The maximum zone-centre phonon frequency without LO shift of CaMg2As2 (P-3m1) is to be brought to 284.3 cm⁻¹, within 0.7 cm⁻¹, by adjusting the biaxial strain in the (0001) plane. Each run is a PBEsol calculation in VASP 6.6.1. Runs can be performed only at -0.75, 0, +0.75 and +1.5 %.

Starting at 0 %, one obtains 277.7 cm⁻¹. With the value too low and only one run available, the direction is unknown, and a second run at +0.75 % returns 271.7 cm⁻¹. From the last two runs, a linear estimate puts the target at about -0.83 %. At -0.75 %, the nearest setting to this, the result is 284.7 cm⁻¹. The result meets the target within the tolerance, and the search stops here, after three runs.